# Tuning the lattice parameter c of TaNb5Sb6 (Cm) by share of Sb replaced by Si

The target is a lattice parameter c of 11.216 Å for TaNb5Sb6 (Cm), with a tolerance of 0.005 Å. We vary the share of Sb replaced by Si and compute each setting with PBE in CP2K 2026.2. We restrict the calculations to the settings 0, 5.56, 8.33 and 16.67 %, since the setup admits no others.

We begin with a run at 5.56 %. It gives 11.262 Å.

The result exceeds the target. We test 8.33 % to learn which way the value moves and get 11.214 Å.

That meets the tolerance, so no further run is needed.